### Locating a crystal of a given basal-plane Drude plasma energy among crystals of space group P3m1 that contain platinum

The study searches 10 crystals of space group P3m1 that contain platinum for one with a basal-plane Drude plasma energy of 7.6 eV, within 0.1 eV. We compute the basal-plane Drude plasma energy for one candidate after another, using r2SCAN in the unnamed code. Each candidate already has a calculated volume per atom, shown in the table.

| candidate | volume per atom (Å³) |
|---|---|
| AlCuPt | 14.0 |
| Al3CuPt | 15.4 |
| AgPt2Ru | 15.3 |
| Cu3AgPt2 | 13.9 |
| Pt2RhIr | 14.7 |
| Al2CuPt | 14.4 |
| Ti2AlPt | 16.0 |
| CuPtIrRu | 13.9 |
| AlCuPt2 | 14.2 |
| PtTeSe | 23.8 |

Earlier results for crystals of space group P3m1 that contain platinum show that those with a larger volume per atom mostly have a lower basal-plane Drude plasma energy. This guides the choice of candidates.

We begin with PtTeSe, which gives 2.4 eV. Since the value lies below the target, we choose a smaller volume per atom and calculate AlCuPt (14.0 Å³), which gives 6.7 eV. Too low. The next candidate, Cu3AgPt2, has a smaller volume per atom (13.9 Å³) and yields 7.7 eV. With this result the search finds its crystal and stops after three runs.